**Finding the strain along [1-100] under uniaxial stress that gives Mg3H4O5 (P-3m1) a chosen uniaxial stress**

The uniaxial stress of Mg3H4O5 (P-3m1) is to be brought to -2.13 GPa, within 0.40 GPa, by a suitable choice of strain along [1-100] under uniaxial stress. The calculations use r2SCAN+D3(BJ) in VASP 6.6.1. The choice is limited to -2, -1, +1 and +2 %, since these are the only settings at which runs can be made.

The search starts at +1 %, with a result of 1.86 GPa.

Here the value is too high, and more stretching needs more tensile stress. This points to -2 % as the next setting, which yields -3.84 GPa.

A straight line through the last two runs reaches the target at about -1.1 %. The nearest available setting is -1 %, which gives -1.90 GPa.

Since this falls within the tolerance, the search is complete after three runs.